The aim is to identify which of 13 crystals of space group P2_1/c has a band gap of 2.16 eV within 0.10 eV. Candidates are calculated one after another with WC in SIESTA 5.4.2.

The mean atomic mass of each candidate is already known and is listed in the following table.

```
candidate  mean atomic mass (u)
Co2SiGe                      55
Na2ZnS2                      35
Pt2SiGe                     123
CdNiSb4                     110
HfTiO4                       48
CdCoSb4                     110
HfO2                         70
NaCO2                        17
ZrO2                         41
Ni2SiGe                      55
HfSe2                       112
Sr2ZnWO6                     52
FeAsS                        54
```

The choice of candidates is guided by earlier results for crystals of space group P2_1/c, in which a higher mean atomic mass mostly goes with a smaller band gap.

As the first candidate, CdNiSb4 is calculated, and its band gap comes out as 0.00 eV.

A lower mean atomic mass is sought in the next candidate because the last result lies below the target. This leads to Co2SiGe, with 55 u, which gives 0.00 eV.

The last result falls short of the target. A candidate with a lower mean atomic mass is therefore calculated: Na2ZnS2 (35 u), which yields 2.35 eV.

From the last two results, a linear estimate points to a mean atomic mass of roughly 37 u. Among those left, ZrO2 is closest with 41 u. It returns 3.49 eV.

Contrary to expectation, ZrO2 gives a value further from the target. This indicates that the mean atomic mass is not all that counts, and further candidates are considered. A higher mean atomic mass is sought in the next candidate because the last result lies above the target. This leads to FeAsS, with 54 u, which gives 0.79 eV.

A linear estimate from the last two results places the target near a mean atomic mass of 47 u. The closest remaining candidate is HfTiO4, at 48 u, which yields 2.12 eV.

The target is thereby met within the tolerance, and this crystal is taken as the one looked for.